On the pressure required for a target mean nearest-neighbour distance in Cs2Pb2I3Cl3 (P-4m2)

Calculations with PBE+D3(BJ) in CP2K 2026.2 serve to establish the pressure at which Cs2Pb2I3Cl3 (P-4m2) attains a mean nearest-neighbour distance of 3.1250 Å, within 0.0100 Å. The available runs are restricted to the settings 0, 1.5, 3 and 6 GPa.

The first run, at 0 GPa, gives 3.1917 Å. The last value was too high. Because pressure usually brings the atoms closer together, the search continued at 3 GPa, where the value is 3.0655 Å. Drawing a straight line through the two most recent results gives about 1.6 GPa for the target. The run at 1.5 GPa, the nearest available setting, gives 3.1195 Å. With this result the target of 3.1250 Å is met within the tolerance, and the search ends.

A record of all runs, in the sequence performed, is given in the table below.

```
pressure (GPa)  mean nearest-neighbour distance (Å)
0                                            3.1917
3                                            3.0655
1.5                                          3.1195
```